Dependence of the lattice parameter a of AlB3P4 (P-4m2) on share of P replaced by Se

At which share of P replaced by Se does AlB3P4 (P-4m2) attain a lattice parameter a of 3.29 Å, within 0.01 Å? The question was addressed by a series of PET-OMat-S+D3(BJ) calculations in UPET 0.3.1. The runs are restricted to the settings 0, 6.25, 12.5 and 25 %.

An initial calculation at 12.5 % resulted in 3.34 Å. Being above the target, this value calls for a second run to show which way to go. At 25 %, 3.36 Å was obtained. Since the result departed further from the target, the search was continued on the other side at 0 %, where 3.30 Å was obtained. This lies within the tolerance, and the search was completed.

A complete list of the runs, in the order in which they were performed, is given in the table below.

```
share replaced (%)	a (Å)
12.5	3.34
25	3.36
0	3.30
```